On the pressure required for a given density of CdPbS2 (I4/mcm)

At what pressure does the density of CdPbS2 (I4/mcm) reach 7.34 g/cm³, to within 0.04 g/cm³? This question is addressed here by calculations with SevenNet-0 in SevenNet. The set of settings at which calculations were possible is limited to 0, 1.5, 3, 4.5 and 6 GPa.

The search begins at 0 GPa, where the value obtained is 6.79 g/cm³.
Given that the present result is too low, and given that pressure raises the density, the appropriate next setting is 1.5 GPa. It gives 6.99 g/cm³.
On a linear estimate from the last two points, the target should be reached at roughly 4.1 GPa. At 4.5 GPa, the nearest setting available, the calculation gives 7.34 g/cm³.
This value meets the target of 7.34 g/cm³ within the tolerance, so no further runs are required.